The aim is to determine the biaxial strain in the (001) plane for which BaSrHf2O6 (P4/mmm) attains a mean nearest-neighbour distance of 2.2376 Å, within a tolerance of 0.0020 Å. The calculations are carried out in VASP with PBEsol. Calculations are available only at the following settings: -1.5, 0, +1.5 and +3 %.

Starting at 0 %, the value obtained is 2.2241 Å. So far the result is too low. It is known that stretching a crystal usually moves its atoms apart. The search therefore moves to +3 %, which yields 2.2487 Å. A straight line through the last two runs reaches the target at about +1.6 %. The nearest available setting is +1.5 %, which gives 2.2374 Å. The deviation from the target is within the tolerance, and the search stops here.